Finding the share of Hf replaced by Ti that gives ZrHf3O8 (P-42m) a set volume per atom

For ZrHf3O8 (P-42m), we search for the share of Hf replaced by Ti that brings the volume per atom to 10.775 Å³. A result within 0.060 Å³ counts as a match. The method is PBEsol, and the program is Quantum ESPRESSO. The runs are limited to 0, 33.3, 66.7 and 100 %.

The first run is at 100 %. It gives 10.017 Å³. The search started at one end of the range, and the result was too low. That leaves only the settings on one side. I chose 33.3 % for the next run. The result was 10.653 Å³.

The last change was in the right direction. It was not enough, so we go on to 0 %. This gives 10.944 Å³. The settings 0 % and 33.3 % are neighbours. The target of 10.775 Å³ lies between their results. Neither result is within the tolerance. The closest one is 33.3 %, with 10.653 Å³. A straight line between the two results reaches the target at about 19 %.